I have 11 crystals that contain copper to choose from, and I want one with a density of 13.03 g/cm³ within 0.30 g/cm³. I compute the density for one candidate at a time, with PBEsol in the unnamed plane-wave code.

Here is the mean atomic mass of every candidate, known in advance.

```
candidate           mean atomic mass (u)
CuAu3 (Cu3Au type)                   164
TaCo2Cu (P3m1)                        91
Ni2CuO4 (spinel)                      35
ZnCu2GeS4 (I-42m)                     49
CoCuAg2 (C2/m)                        85
CdCuAgGeTe4 (I-4)                    108
InCuPd2 (P3m1)                        98
Cu3AgN (Pm-3m)                        63
HfTaCu2 (P-6m2)                      122
Al2CuRu3 (P-3m1)                      70
CaCu2Si2 (I4/mmm)                     45
```

Earlier results for crystals that contain copper show that those with a higher mean atomic mass mostly have a higher density, and I used this to guide my choice. The first candidate is CaCu2Si2, with a density of 4.71 g/cm³. The value is below the target. I therefore chose HfTaCu2, with its higher mean atomic mass of 122 u, and got 12.88 g/cm³. This is the crystal I was looking for, so the search ends after two runs.